## Screening films with (11-20) faces that contain nitrogen by electron affinity

Here we search among 12 films with (11-20) faces that contain nitrogen for one with an electron affinity of 4.18 eV, within 0.08 eV. Each candidate is calculated in turn with LDA in SIESTA. The geometries were not relaxed in this step, but earlier with PBEsol.

For each candidate, the band gap is available from previous calculations and is listed below.

```
candidate         crystal structure    film  band gap (eV)
AlBAsN(11-20)                   R3m   9.8 Å          0.699
Al2InAsN2(11-20)               P3m1   3.5 Å          1.826
Y2ScAlN4(11-20)                 R3m   6.5 Å          1.197
Sc2AlInN4(11-20)               R-3m   7.9 Å          0.712
Y2ScInN4(11-20)                 R3m   8.4 Å          0.649
AlGaPN(11-20)                   R3m   8.6 Å          0.262
ZnSiN2(11-20)                  R-3m   8.5 Å          1.537
AlGa2N3(11-20)                 P3m1   7.9 Å          1.789
ScGaN2(11-20)                   R3m   6.6 Å          1.741
InAlN2(11-20)                   R3m   5.0 Å          0.535
InN(11-20)                 wurtzite   5.3 Å          0.402
AlGaAsN(11-20)                 P3m1  10.6 Å          0.339
```

To choose the next candidate, we rely on a trend seen in earlier results for films with (11-20) faces that contain nitrogen: a larger band gap mostly comes with a smaller electron affinity.

1. The first candidate is ScGaN2(11-20), and its electron affinity comes out as 2.64 eV.
2. That is too low, so next comes a crystal with a smaller band gap: Sc2AlInN4(11-20), whose band gap is 0.712 eV. It gives 3.32 eV.
3. Too low, so we move to a smaller band gap and try AlGaPN(11-20) (0.262 eV). Its result is 4.49 eV.
4. The straight line through the last two results meets the target at a band gap of about 0.381 eV, so InN(11-20), with 0.402 eV, comes next. It gives 5.02 eV.
5. With InN(11-20), the result went away from the target, contrary to the rule of thumb. Clearly the band gap is not the whole story, but we continue. To bring the result down, we choose AlBAsN(11-20), whose band gap is larger at 0.699 eV. The calculation gives 4.18 eV.

Its value matches the target of 4.18 eV within the tolerance, so this is the crystal the search was meant to find.